**CsCdI2Br (Pmmm): the strain along [010] under uniaxial stress that gives a wanted minimum direct gap**

Question: which strain along [010] under uniaxial stress gives CsCdI2Br (Pmmm) a minimum direct gap of 1.870 eV, to within 0.004 eV? Runs with Quantum ESPRESSO at the r2SCAN level settle it. Prior to these runs, each structure was relaxed with PBEsol. No setting other than -1.2, 0, +1.2 and +2.4 % can be run.

At -1.2 %, the starting value is 1.949 eV. With the first run at an extreme setting and its value too high, the search can only continue to one side. 0 % gives 1.920 eV. A straight line through the last two runs reaches the target near +2.1 %. The nearest available setting, +2.4 %, gives 1.869 eV. That is within tolerance, so no further run is needed. The search took three runs.